Task: find the biaxial strain in the (110) plane at which Al2GaAs3 (I-4m2) has a density of 4.228 g/cm³, within 0.005 g/cm³. The runs use GFN1-xTB in tblite 0.8.0. The available settings are 0, +1, +2 and +3 %, and no others.

Start at +3 %. The result is 4.202 g/cm³. So far the value is too low. Since stretching a crystal usually lowers its density, we move to +2 %. The result is 4.230 g/cm³. The search ends here. At +2 %, the value is 4.230 g/cm³, within the tolerance. To hit 4.228 g/cm³ exactly, interpolation suggests a setting of about +2.07 %.